This study addressed the strain along [0001] under uniaxial stress required for an effective electron mass of 1.25 mₑ in BaTiO3 (R3m), within 0.01 mₑ. The effective electron mass was calculated with GLLB-SC using GPAW. The calculations were carried out on structures relaxed with PBEsol. Only the settings -1.6, -0.8, 0, +0.8 and +1.6 % were available for the calculations.

We started at 0 % and obtained 1.20 mₑ.

The value so far was too low, so a second calculation was performed at -1.6 % to determine the direction. This gave 1.08 mₑ.

A linear estimate from the last two runs placed the target near +0.67 %. The run at +0.8 %, the closest available setting, yielded 1.25 mₑ.

This value fell within the tolerance, so the search was concluded after three runs.